### Progress on matching a set shear modulus among crystals that contain indium

Which of 12 crystals that contain indium has a shear modulus of 129.94 GPa, within 5.00 GPa? To answer this, we calculated the shear modulus of the candidates one at a time, with PET-OMat-S+D3(BJ) in UPET.

For each of the candidates, the volume per atom is available from previous calculations, as shown below.

```
candidate      structure  volume per atom (Å³)
AlGaIn2Te2Se2         Pm                29.611
Ga3In2AsP4          Imm2                22.797
InBi2SbSe6            Cm                27.104
Al2InAsP2           Imm2                22.616
InBAsP               R3m                19.261
Ga2In2SbP3          Cmm2                24.884
Sc2Al2InN5          R-3m                10.302
GaInSe2            P-6m2                26.945
GaIn3Se3S             Cm                27.290
In2AsP               R3m                27.047
ScAlInN3            C2/m                10.688
Ga3In5S8              Cm                24.238
```

Since earlier work on crystals that contain indium found that a larger volume per atom usually accompanies a lower shear modulus, the candidates were chosen with this in mind.

The first candidate was Al2InAsP2, whose shear modulus came out as 38.17 GPa. This is too low, so we turned next to a crystal with a smaller volume per atom, namely Sc2Al2InN5, whose volume per atom is 10.302 Å³. It gave 146.43 GPa. Drawing a straight line through the two most recent results points to a volume per atom of roughly 12.178 Å³. Among the candidates left, ScAlInN3 lies closest, at 10.688 Å³, and its calculation returned 128.72 GPa. The search therefore stopped with this crystal as the one being looked for.